## Finding a crystal with a chosen transverse speed of sound among crystals that contain potassium

Our question: which of 9 crystals that contain potassium has a transverse speed of sound of 1.64 km/s, within 0.04 km/s? We calculate the transverse speed of sound for one candidate at a time, with PBEsol in GPAW. The table below lists the volume per atom for each candidate. These values come from earlier calculations.

<table>
<tr><th>candidate</th><th>structure</th><th>volume per atom (Å³)</th></tr>
<tr><td>K2Y2S3O</td><td>Pm</td><td>23.250</td></tr>
<tr><td>KCdBi</td><td>P4/nmm</td><td>32.759</td></tr>
<tr><td>KNaTe</td><td>P4/nmm</td><td>34.056</td></tr>
<tr><td>K2CuPCl6</td><td>Fm-3m</td><td>22.766</td></tr>
<tr><td>K2AgAs</td><td>Cmcm</td><td>28.910</td></tr>
<tr><td>KAlSi</td><td>half-Heusler</td><td>24.570</td></tr>
<tr><td>KSn2AsBr2</td><td>P-6m2</td><td>29.964</td></tr>
<tr><td>KLiMnS2</td><td>I-4m2</td><td>20.894</td></tr>
<tr><td>K3NaTe2O6</td><td>P-3</td><td>18.014</td></tr>
</table>

Here a rule from crystals that contain potassium helps. As the volume per atom goes up, the transverse speed of sound mostly goes down in these crystals. We choose accordingly.

1. We begin with KCdBi. Its calculated transverse speed of sound is 1.33 km/s.
2. With the result below the target, the search moved to KSn2AsBr2, whose volume per atom is smaller at 29.964 Å³, and obtained 1.65 km/s.

This crystal is the one we were looking for.